### Selecting among crystals that contain sulfur a crystal with a chosen maximum zone-centre phonon frequency without LO shift

The task is to find, among 10 crystals that contain sulfur, a crystal whose maximum zone-centre phonon frequency without LO shift is 446 cm⁻¹, allowing a deviation of 10 cm⁻¹. We calculate the candidates one after another with r2SCAN in the unnamed plane-wave code.

For every candidate the mean atomic mass is already known, as listed in the following table.

<table>
<tr><th>candidate</th><th>structure</th><th>mean atomic mass (u)</th></tr>
<tr><td>AlCuS2</td><td>I-42d</td><td>39</td></tr>
<tr><td>ZrS</td><td>rock salt</td><td>62</td></tr>
<tr><td>Sr2Li2SeSF2</td><td>P4mm</td><td>42</td></tr>
<tr><td>MgS</td><td>rock salt</td><td>28</td></tr>
<tr><td>Hg3S2Cl2</td><td>I2_13</td><td>105</td></tr>
<tr><td>NaInS2</td><td>I-42d</td><td>50</td></tr>
<tr><td>AlCuS2</td><td>P6_3/mmc</td><td>39</td></tr>
<tr><td>LiAlS2</td><td>P6_3/mmc</td><td>25</td></tr>
<tr><td>ZnBeS2</td><td>Pmc2_1</td><td>35</td></tr>
<tr><td>HgS</td><td>rock salt</td><td>116</td></tr>
</table>

To choose among the candidates, we can draw on earlier results for crystals that contain sulfur. In these, crystals with a higher mean atomic mass mostly have a lower maximum zone-centre phonon frequency without LO shift.

1. We begin with ZrS. Its maximum zone-centre phonon frequency without LO shift comes out as 242 cm⁻¹.
2. Because this is too low, the next run is for LiAlS2, a crystal with a lower mean atomic mass (25 u). It yields 670 cm⁻¹.
3. From a straight line through the last two results we estimate a mean atomic mass of about 44 u. The best match among the remaining crystals is Sr2Li2SeSF2 (42 u), for which we find 449 cm⁻¹.

This crystal therefore meets the target of 446 cm⁻¹, and the search is complete. It took three runs.